**Finding the biaxial strain in the (0001) plane that gives La2Zn2CoNi7 (P-6m2) a target density**

Question: at which biaxial strain in the (0001) plane does the density of La2Zn2CoNi7 (P-6m2) reach 8.38 g/cm³, within 0.02 g/cm³? We answer it with calculations using PBEsol in VASP. The available settings are 0, +1, +2 and +3 %. There are no runs at any other setting.

We start at +3 %. That gives 8.21 g/cm³. Current value: too low. The physics says that stretching a crystal usually lowers its density, so the next setting is +1 %, and it yields 8.42 g/cm³. The results at +1 % and +3 % bracket the target. We try +2 %, which lies between them: 8.32 g/cm³. No available setting hits 8.38 g/cm³ within the tolerance. The two neighbours +1 % and +2 % bracket it, and of these +1 % is closer, at 8.42 g/cm³. Linear interpolation between them puts the target at about +1.4 %.